For FeSn2 (I4/mcm), the share of Sn replaced by Pb is sought at which the transverse speed of sound comes to 1.338 km/s, with a tolerance of 0.020 km/s. Each run is a SevenNet-l3i5 calculation in SevenNet. Calculations are available only at 25, 50, 75 and 100 %.

The search starts at 75 %, where the result is 1.197 km/s. This is too low, and a single run does not show which direction raises it, so a second run is made at 25 %. It gives 1.417 km/s. A straight line through the previous two results crosses the target at about 43 %. Taking the nearest available setting, 50 %, yields 1.330 km/s. This meets the target 1.338 km/s within the tolerance, and no further run is needed.

Every run mentioned above appears in the following table, ordered as the runs were carried out.

| share replaced (%) | transverse speed of sound (km/s) |
|---|---|
| 75 | 1.197 |
| 25 | 1.417 |
| 50 | 1.330 |